At what biaxial strain in the (110) plane does Mg2Si (antifluorite) reach a strain normal to the plane of -0.229 %, to within 0.040 %? I run LDA calculations in Quantum ESPRESSO to answer that. I can run the calculations at -1, -0.5, +0.5 and +1 % and at no other settings.

The first result, at +1 %, is -0.412 %. So far the value comes out too low. I choose +0.5 % next because a crystal that is stretched in a plane usually gets thinner across it, and it gives -0.209 %. That result is close enough to -0.229 %, and the search ends after two runs. Interpolating between the results, I estimate exactly -0.229 % at about +0.549 %.